Calculations with LDA in VASP are used to identify which of 13 crystals of space group I-4m2 reaches a mean nearest-neighbour distance of 2.781 Å, within 0.030 Å, by taking the candidates one at a time.

For each candidate, the mean atomic mass is known in advance, as shown in the following table.

```
candidate,mean atomic mass (u)
PdPtSi,109.9
YGeSbSe4,85.6
In3Sb2As,110.5
Ga2InP3,57.9
SnPbTeSe,133.1
Ga5As3N2,60.1
Ge5Sn,80.3
NbVC,52.0
HfSi2GeO8,36.3
Hg3SeS2,124.1
Mg2CdHg2Te5,120.0
GaIn2P3,65.4
Al3Sb2As,66.6
```

Among crystals of space group I-4m2, a higher mean atomic mass has mostly gone together with a larger mean nearest-neighbour distance in earlier results, and the search uses this to decide which candidate to try. For the first candidate, NbVC, the mean nearest-neighbour distance is found to be 2.021 Å. Since the value lies below the target, we turn to a crystal with a higher mean atomic mass, namely Mg2CdHg2Te5 with 120.0 u, and obtain 2.774 Å. Because this result meets the target of 2.781 Å within the tolerance, this crystal is the one the search was after.